**How the effective electron mass of Zr3Si5C8 (P3m1) responds to strain along [0001] under uniaxial stress**

The aim is to find the strain along [0001] under uniaxial stress at which the effective electron mass of Zr3Si5C8 (P3m1) reaches 0.909 mₑ, within 0.005 mₑ. Calculations with LDA in CP2K 2026.2 answer this. The crystal structures were relaxed beforehand with PBE. Calculations could be carried out at -1, 0, +1 and +2 % and at no other settings.

The first run, at +2 %, gives 0.801 mₑ.

Since the first setting lies at one end of the range, a result that is too low leaves only one side open. The search moves to +1 %. This run gives 0.822 mₑ.

The target has not yet been reached in this direction. We go on to -1 %. The result is 0.908 mₑ.

The result falls within the tolerance. In total, the search took three runs.